Which of the lithium-doped crystals that contain palladium meets the change in volume per atom requirement

This memo describes a search among 8 lithium-doped crystals that contain palladium for a crystal whose change in volume per atom is −0.799 %, within 0.030 %. Each candidate is calculated in turn with PET-OMat-S in UPET 0.3.1.

The following table gives the distance to the site's neighbours of the candidates, based on earlier calculations.

```
candidate,crystal structure,defect,mean distance to neighbours (Å)
NiPd5,P-3m1,"Li-doped, cell of 24 atoms",2.764
Mn3PdTe4,C2/m,"Li-doped, cell of 32 atoms",2.912
Pd2Pt3,C2/m,"Li-doped, cell of 30 atoms",2.755
Pd6Si2Ge,P-62m,"Li-doped, cell of 27 atoms",2.817
Pd,fcc,"Li-doped, cell of 27 atoms",2.753
Pd2Si,P-62m,"Li-doped, cell of 27 atoms",2.535
Mg4Pd3,R-3,"Li-doped, cell of 28 atoms",3.016
MgPd5P,P4/mmm,"Li-doped, cell of 28 atoms",2.815
```

For lithium-doped crystals that contain palladium, earlier results indicate that the change in volume per atom is mostly larger where the distance to the site's neighbours is larger. The choice of candidates follows this trend.

First, Li-doped MgPd5P is calculated, giving −0.627 %. The result is above the target. We therefore move to a crystal with a smaller distance to the site's neighbours, namely Li-doped NiPd5 (2.764 Å), which gives −0.814 %. The result lies within the tolerance, which makes this the crystal the search set out to find.